# Search among crystals that contain zinc for a given Sommerfeld coefficient

The question is which of 15 crystals that contain zinc reaches a Sommerfeld coefficient of 1.72 mJ/(K²·mol of atoms), with a tolerance of 0.20 mJ/(K²·mol of atoms). Candidates are calculated individually with PBEsol+DMFT in w2dynamics 1.1.5 on the bands of Quantum ESPRESSO 7.5. Geometries come from a prior relaxation with r2SCAN. DMFT describes the paramagnet at 600 K. The table lists the quasiparticle mass enhancement of each candidate, taken from earlier calculations.

```
candidate        structure  mass enhancement
TiZnH6                R-3m             1.208
ZnCd2Co6Si3           Cmmm             1.454
ZnCo2Si             P4/mmm             1.433
Zn2Ni6C              Fm-3m             1.304
ZrZnNi4              F-43m             1.388
Zn3Ru               I4/mmm             1.253
TiZn             CsCl type             1.255
VZnCu2S4               I-4             2.397
V2Zn5Fe              P-4m2             2.399
HfZnPd6             P4/mmm             1.015
TiZnCu2Se2S2          Ama2             1.317
ZnNiSb        half-Heusler             1.124
BaZn2Ni                R3m             1.077
ZnCuS2                P3m1             1.002
Zn2Ni5Cu            I4/mmm             1.883
```

Earlier results for crystals that contain zinc show that those with a larger quasiparticle mass enhancement mostly have a larger Sommerfeld coefficient. This guides the choice of the next candidate. HfZnPd6 is calculated first and gives 1.32 mJ/(K²·mol of atoms). Since the value is below the target, a crystal with a larger quasiparticle mass enhancement is chosen next. This is ZnNiSb (1.124), which gives 0.95 mJ/(K²·mol of atoms). The value for ZnNiSb went the wrong way, which shows that quasiparticle mass enhancement does not fully determine the result. The search continues. Since the value is below the target, a crystal with a larger quasiparticle mass enhancement is chosen next. This is ZrZnNi4 (1.388), which gives 1.78 mJ/(K²·mol of atoms). The value falls inside the tolerance. This is the crystal the search was for.